### Which of the films that contain germanium has the wanted ionisation energy

The question is which of 12 films that contain germanium has an ionisation energy of 6.367 eV, within 0.100 eV. The ionisation energy is calculated for one candidate at a time with PBEsol in CP2K 2026.2. Earlier calculations already give the mean nearest-neighbour distance for every candidate. These values are collected in the following table.

| candidate | crystal structure | film | mean nearest-neighbour distance (Å) |
|---|---|---|---|
| GeS2(110) | I-42d | 13.8 Å | 2.204 |
| GeSb2Te2Se2(10-11) | R-3m | 10.6 Å | 2.754 |
| Si2GeC(11-20) | R3m | 3.4 Å | 1.943 |
| Sc2GeTe4(100) | I-4m2 | 5.9 Å | 2.777 |
| Ge4SnTe2S3(11-20) | R3m | 4.0 Å | 2.546 |
| GeSnO4(010) | Cmmm | 10.0 Å | 1.960 |
| GeSnN2(010) | Ima2 | 3.8 Å | 1.900 |
| CdGeAs2(110) | I-42d | 8.4 Å | 2.491 |
| HfGeO4(100) | Cmmm | 9.7 Å | 1.916 |
| GeTe(11-20) | R3m | 12.5 Å | 2.832 |
| ZrGeO4(001) | I4_1/a | 7.9 Å | 1.851 |
| GeO2(0001) | P3_221 | 5.7 Å | 1.713 |

For films that contain germanium, earlier results suggest that a larger mean nearest-neighbour distance mostly goes with a lower ionisation energy, and the choice of candidates follows this. The calculation for GeSnO4(010), the first candidate, gives 7.396 eV. Above target. The next choice is GeS2(110), with a larger mean nearest-neighbour distance of 2.204 Å, giving 6.329 eV. That matches the target of 6.367 eV, and the search stops after two runs.